**Finding the strain along [100] under uniaxial stress that gives ZrNbCN (P4/mmm) a chosen mean nearest-neighbour distance**

We want the strain along [100] under uniaxial stress at which ZrNbCN (P4/mmm) has a mean nearest-neighbour distance of 2.2351 Å. A deviation of up to 0.0006 Å is acceptable. The calculations use PBEsol in GPAW 26.7.0. Runs are available only at -1.5, -1, -0.5 and 0 %.

The search starts at 0 %, which gives 2.2402 Å. At this point the value is too high. A known fact helps here: stretching a crystal usually moves its atoms apart. It points the search toward -0.5 %. The value for -0.5 % is 2.2370 Å.

Fitting a straight line to the last two runs gives about -0.80 %. So the next run is at -1 %. It gives 2.2338 Å. Consider the neighbours -1 % and -0.5 %. One result lies below 2.2351 Å, the other above. Both lie outside the tolerance. The closer of the two is -1 %, at 2.2338 Å. Drawing a straight line between them gives about -0.80 % for the target.

Here is the full list of runs, in the order in which they were made.

```
strain (%)	mean nearest-neighbour distance (Å)
0	2.2402
-0.5	2.2370
-1	2.2338
```